At which biaxial strain in the (001) plane does the volume per atom of BaTiO3 (Amm2) come to 12.551 Å³, within 0.020 Å³? This is determined with PBEsol in VASP 6.6.1. Computations were restricted to -2.4, -1.6, -0.8 and 0 %.

We start at 0 %, which gives 12.848 Å³.
The current value is too high, and stretching a crystal usually gives it more volume. Accordingly, -1.6 % is tried next and yields 12.552 Å³.
This lies within tolerance, so the search stops after two runs.